**Adjusting pressure to reach a target lattice parameter c for Ca2FeMoSi2 (P-4m2)**

Question: at which pressure does the lattice parameter c of Ca2FeMoSi2 (P-4m2) reach 7.42 Å, within 0.01 Å? Answered with PBEsol calculations in VASP. Only the settings 0, 1.5, 3 and 6 GPa are open for runs.

Starting at 0 GPa, the result is 7.59 Å.

Current value: too high. It is known that pressure usually shortens the lattice parameters. This points to 3 GPa as the next setting, and it gives 7.42 Å.

Result at 3 GPa: 7.42 Å, which meets the target.